We had 12 crystals of space group Pmm2 that contain sulfur and wanted one with a density of 6.910 g/cm³, give or take 0.200 g/cm³. Each candidate took its own PBE calculation in VASP, one after the other.

The table below gave the mean atomic mass of each candidate, known before the search started.

| candidate | mean atomic mass (u) |
|---|---|
| TlHg3S2 | 145.0 |
| In2SiS | 72.4 |
| Mg2ZnS3 | 35.0 |
| Al3S4I | 42.0 |
| Zn4Se3S | 66.3 |
| ZnCd2Te2S | 96.2 |
| ZnCd3Se3S | 83.9 |
| Be2S3 | 22.8 |
| Zr2S5 | 49.0 |
| ZnBe2Te4S | 78.2 |
| Mg2BeS3 | 25.6 |
| MgPtS3 | 63.1 |

Among crystals of space group Pmm2 that contain sulfur, earlier results showed a higher mean atomic mass mostly going with a higher density, and that guided which candidate we picked.

First up was Zn4Se3S. Its density was 4.842 g/cm³. To bring the value up, the next pick had a higher mean atomic mass. It was ZnCd3Se3S, whose mean atomic mass was 83.9 u, and the result was 5.101 g/cm³. It was too low, so we went for a crystal with a higher mean atomic mass. That was ZnCd2Te2S, at 96.2 u, and it came out at 5.906 g/cm³. The value was too low. Next came TlHg3S2, a crystal with a higher mean atomic mass (145.0 u), and it gave 7.040 g/cm³. So this crystal was the one, and the search ended.